Among 12 crystals of three elements, the task is to find a crystal whose formation energy is -1.1850 eV/atom to within 0.1000 eV/atom. The formation energy is calculated with MACE-MPA-0+D3(BJ), in MACE 0.3.16, candidate by candidate.

The table sets out the mean nearest-neighbour distance of every candidate, as known from earlier calculations.

| candidate | mean nearest-neighbour distance (Å) |
|---|---|
| BeSnS2 (Cm) | 2.20 |
| K3GaO3 (C2/m) | 2.20 |
| ZrSiO4 (Cmmm) | 1.85 |
| Ga3In2As5 (Cm) | 2.50 |
| MgTiN2 (Pnma) | 1.97 |
| NbBiO4 (Pnna) | 1.97 |
| ZrTiO4 (Pnc2) | 1.92 |
| Sb4Se3S3 (P2_1/m) | 2.60 |
| GaInO3 (P6_3/mmc) | 2.00 |
| ScHO2 (P2_1/m) | 1.55 |
| CsRbO2 (Pmmm) | 2.21 |
| LiNbS3 (R3c) | 2.35 |

Earlier results for crystals of three elements show that those with a larger mean nearest-neighbour distance mostly have a higher formation energy, which guides the choice.

The search starts with GaInO3, which gives -1.9597 eV/atom. That is too low. The next candidate has a larger mean nearest-neighbour distance: CsRbO2 (2.21 Å), which gives -1.2301 eV/atom. The search ends with this crystal, which meets the target after two runs.